**Selection from crystals of space group R3 by refractive index**

Which of 15 crystals of space group R3 has a refractive index of 3.287, within 0.060? To answer this, the refractive index was calculated for one candidate at a time with PBEsol in VASP 6.6.1.

Listed below is the band gap for each candidate, as known from earlier calculations.

```
candidate   band gap (eV)
Zr3Si3N8             2.42
ScAl2InSe6           1.29
Ti2ZnCdO6            3.07
NaTi2BiO6            2.66
HfTiCd2O6            2.44
Al5GaN6              3.69
YAl3O6               4.99
Lu2YScO6             4.07
MgCdGe2O6            2.48
ScAl2BiO6            2.91
Mg2TiSnO6            3.13
Al3InO6              3.68
Au6AsPS6             1.37
MgZnSi2O6            4.54
CaMgSn2O6            2.68
```

Among crystals of space group R3, a larger band gap has mostly gone with a lower refractive index in earlier results, and the choice of candidates follows this trend.

1. To begin, ScAl2BiO6 is taken, giving a refractive index of 2.311.
2. Since the value falls short, a candidate with a smaller band gap comes next. That is Au6AsPS6 (1.37 eV), which gives 3.343.

This crystal is therefore the one sought, and the search ends here.